For Ti (hcp), the share of Ti replaced by Sc giving a mean nearest-neighbour distance of 2.8477 Å, with a tolerance of 0.0040 Å, was searched for. The calculations were carried out at the PBEsol level using VASP 6.6.1. Runs are available at 0, 12.5, 50, 87.5 and 100 % only.

At 100 %, a value of 3.1686 Å was obtained in the first run.

A value above the target was obtained in the first run, which used a setting at one end of the range. The search is therefore continued on the one remaining side, with 50 %. The result is 2.8864 Å.

The target was approached but not reached. The setting was therefore advanced to 0 %, which gave 2.8348 Å.

The last two results, joined by a straight line, place the target at about 13 %. At 12.5 %, the nearest setting available, 2.8560 Å was obtained.

The search is ended without a suitable setting. For the neighbouring settings 0 % and 12.5 %, results on either side of 2.8477 Å were obtained, and neither lies within the tolerance. The nearest result, 2.8560 Å, was given by 12.5 %. Linear interpolation between the two places the target at about 8 %.